### YF3 (ReO3 type): finding the share of Y replaced by Al that gives the wanted mean nearest-neighbour distance

The task: find the share of Y replaced by Al at which YF3 (ReO3 type) has a mean nearest-neighbour distance of 2.002 Å, within 0.020 Å. We use r2SCAN in VASP 6.6.1 for each run. Only a fixed set of settings can be run: 0, 25, 50, 75 and 100 %.

At 0 %, the first run gives 2.175 Å. Since the first setting was at the end of the list and gave a value that is too high, the remaining settings all lie on one side. We take 25 %. The result is 1.997 Å. This is close enough to the target of 2.002 Å, and we stop after two runs.